Selection of a crystal by minimum direct gap from crystals of three elements

One candidate at a time, HSE06+D3(BJ)-ATM calculations in the unnamed plane-wave code give the minimum direct gap of 11 crystals of three elements, until one reaches 2.04 eV within 0.10 eV. All structures had been relaxed with PBEsol before these calculations. The mean atomic mass of each candidate is already known:

```
candidate	structure	mean atomic mass (u)
SrTiO3	I4/mcm	37
In3Ag5O4	Cm	79
HfSiC2	R3m	58
Zn5Se2S3	Cm	58
Nb2Hg2O7	Fd-3m	64
Ga2InP3	I-4m2	58
LiBiO2	R-3m	62
Mg3ZnO4	Cmmm	25
Y2InN3	P-3m1	56
AlB5N6	P3m1	14
Si4SnC5	R3m	29
```

Among crystals of three elements, a higher mean atomic mass has mostly gone with a smaller minimum direct gap in earlier results. The search uses this as a guide.

1. In3Ag5O4 comes first and gives 0.34 eV.
2. The result is too low. Next is HfSiC2, whose mean atomic mass is lower (58 u), giving 2.06 eV.

The result meets the target of 2.04 eV within tolerance, and the search ends with this crystal after two runs.